For Ba2SnO4 (I4/mmm), the biaxial strain in the (001) plane is varied until the in-plane stress is −1.9 GPa within 0.3 GPa. All runs use r2SCAN in the unnamed plane-wave code. Calculations can be run at -1.6, -0.8, +0.8 and +1.6 % only.

First run at +0.8 %: 1.5 GPa. The current value is too high. It is known that more stretching needs more tensile stress. The next setting is therefore −1.6 %, giving −3.6 GPa. By a straight line through the last two runs, the target lies near −0.80 %. At −0.8 %, the nearest available setting, the result is −1.7 GPa. That is close enough to the target, so the search stops here.